The aim is to find, among 10 films that contain gallium, a crystal whose surface energy is 1.986 J/m² to within 0.050 J/m². Each candidate is calculated in turn with PBE using VASP.

The candidates and their mean nearest-neighbour distances, as obtained in earlier calculations, are as follows:

```
candidate	crystal structure	film	mean nearest-neighbour distance (Å)
AlGaIn2Sb4(010)	Cm	6.8 Å	2.740
Ga5SbAs4(11-20)	R3m	4.1 Å	2.456
GaAlN2(11-20)	P3m1	4.8 Å	1.852
GaInTe2(11-20)	R-3m	4.3 Å	2.898
Ti2AlGa(110)	P4/mmm	8.0 Å	2.770
Al3Ga2SbAs4(11-20)	R3m	4.1 Å	2.447
Al2Ga3As3P2(100)	Imm2	8.0 Å	2.392
GaIn4Sb3As2(11-20)	R3m	6.8 Å	2.705
AlGa5P6(010)	Cm	17.5 Å	2.369
Al3Ga2As5(11-20)	R3m	6.1 Å	2.470
```

Since earlier results for films that contain gallium show that a larger mean nearest-neighbour distance mostly comes with a lower surface energy, that relation is used to decide which candidate to try. For the first candidate, AlGa5P6(010), the calculated surface energy is 0.733 J/m². The value falls short, so the next choice is GaAlN2(11-20), whose mean nearest-neighbour distance of 1.852 Å is smaller. Its result is 1.996 J/m². The calculation for GaAlN2(11-20) gives 1.996 J/m², which satisfies the target, and the search ends after two runs.